Films that contain indium screened for a target band gap

Among 10 films that contain indium, one is sought with a band gap of 1.518 eV, within 0.080 eV. Since each band gap must be calculated with PBEsol in VASP 6.6.1, the candidates are taken one by one. Values of the mean nearest-neighbour distance from earlier calculations are available for all candidates and are listed below.

| candidate | crystal structure | film | mean nearest-neighbour distance (Å) |
|---|---|---|---|
| InBi(100) | – | 12 Å, Bi at the surface | 3.0807 |
| AlGa2In2As5(100) | Imm2 | 8.2 Å | 2.4841 |
| AlIn3N4(11-20) | P3m1 | 3.4 Å | 1.9518 |
| Ga3In2As5(11-20) | R3m | 4.1 Å | 2.4583 |
| CsInO2(11-20) | P6_3/mmc | 6.8 Å | 2.2764 |
| AlGaInAs3(100) | Imm2 | 8.2 Å | 2.4766 |
| Al2InSb3(010) | Imm2 | 13.3 Å | 2.6875 |
| Al5InO9(0001) | – | 13 Å, In at the surface | 1.8449 |
| InAg2Sn(010) | P2_1/m | 7.4 Å | 2.8466 |
| In5As2P3(100) | I-4m2 | 6.3 Å | 2.5596 |

For films that contain indium, earlier results indicate that a larger mean nearest-neighbour distance mostly goes with a smaller band gap, and the choice of candidates is guided by this.

1. The calculation for Al2InSb3(010), the first candidate, yields 0.523 eV.
2. This is too low, so a crystal with a smaller mean nearest-neighbour distance is chosen next: CsInO2(11-20), with a mean nearest-neighbour distance of 2.2764 Å. It gives 2.112 eV.
3. From the last two results, a linear estimate places the target near a mean nearest-neighbour distance of 2.4301 Å. Ga3In2As5(11-20), with 2.4583 Å, is the nearest candidate left and gives 1.506 eV.

With this value the target of 1.518 eV is met within the tolerance, and this crystal is taken as the one sought.